For MgSiO3 (C2/c), I searched for the biaxial strain in the (010) plane that brings the band gap to 4.61 eV ± 0.01 eV. All runs used PBE in GPAW 26.7.0. Calculations can be carried out at -1, -0.5, 0, +0.5 and +1 % and at no other setting.

At −1 %, the first result was 4.66 eV. Because the first result was too high at the extreme setting, only one side of the range is left to search. I took −0.5 % next and obtained 4.64 eV.

That moved toward the target but fell short. Going further, to 0 %, gave 4.61 eV. The result lies within the tolerance of the target, so no further runs are needed.